For YB2 (P6/mmm), the share of Y replaced by Zr is adjusted until the calculated bulk modulus lies within 3.00 GPa of 221.67 GPa. All runs use PET-OMAD-S in UPET 0.3.1. Runs can be performed at 0, 25, 50, 75 and 100 %, and at no other setting.

At 75 % the calculation yields 210.79 GPa.

Result below target, direction unknown. Second run at 100 %: 221.01 GPa. The result lies within the tolerance, so the search ends here.